Search for the strain along [0001] under uniaxial stress at which NiSb (NiAs type) reaches a given c-axis phonon-limited resistivity at 300 K

Task: find the strain along [0001] under uniaxial stress at which the c-axis phonon-limited resistivity at 300 K of NiSb (NiAs type) reaches 11.53 μΩ cm, within 0.10 μΩ cm. Each run calculates the c-axis phonon-limited resistivity at 300 K with PBEsol in the unnamed plane-wave code. Calculations can be run at -3, -1.5, 0, +1.5 and +3 % and at no other settings.

The search starts at 0 % with a result of 10.57 μΩ cm. To find the direction from a result that is too low, a second run is made at +3 %, giving 9.96 μΩ cm. From a straight line through the last two results, the target lies near −4.7 %. At −3 %, the closest available setting, the result is 12.31 μΩ cm. The last two runs give a linear estimate of about −1.0 %, so the next run is at −1.5 %, the nearest available setting. It gives 11.48 μΩ cm. The target is met at −1.5 %, with 11.48 μΩ cm.